### Determination of the share of P replaced by N that yields a target mean nearest-neighbour distance in GaP (wurtzite)

Using VASP at the PBE level, we search for the share of P replaced by N at which the mean nearest-neighbour distance of GaP (wurtzite) equals 2.3708 Å within 0.0200 Å. Runs could be performed exclusively at 0, 16.7, 66.7, 83.3 and 100 %, and no intermediate settings were considered.

A first calculation is made at 66.7 %, giving 2.0533 Å. The result falls short of the target. As the direction of the dependence is not yet known, a further run at 16.7 % is performed, yielding 2.2126 Å. Moving further in the same direction, a run at 0 % is performed, giving 2.3811 Å. This value lies within the tolerance, and the search therefore ends after three runs. From the interpolated results, exactly 2.3708 Å corresponds to a setting of about 1.0 %.